For MgSiP2 (I-42d), the biaxial strain in the (001) plane was sought at which the minimum direct gap equals 1.115 eV to within 0.020 eV, using GPAW 26.7.0 with LDA. These calculations start from structures relaxed with a different method, PBE. Runs can be carried out at -1.5, 0, +1.5 and +3 % and at no other settings.

The first setting tested was 0 %, giving 1.244 eV. Being above the target, this value calls for a second run to show which way to go. At −1.5 %, 1.381 eV was obtained. A straight line through the last two runs reaches the target at about +1.4 %. The nearest available setting, +1.5 %, gave 1.122 eV. The target of 1.115 eV is thereby met within the tolerance, and the search was stopped.